Setting the maximum zone-centre phonon frequency without LO shift of ZnSiN2 (R3m) through the biaxial strain in the (0001) plane

Search over biaxial strain in the (0001) plane for ZnSiN2 (R3m), target maximum zone-centre phonon frequency without LO shift 1052 cm⁻¹ within 3 cm⁻¹, using LDA in SIESTA 5.4.2. Settings other than -2.4, -1.2, 0, +1.2 and +2.4 % cannot be run.

At +1.2 % the result is 1004 cm⁻¹. The result is too low. To find the direction, a run at +2.4 % follows: 990 cm⁻¹.

A straight line through the last two results points to about −2.9 %. −2.4 % is the nearest setting and gives 1052 cm⁻¹. This lies within tolerance. No further runs are needed.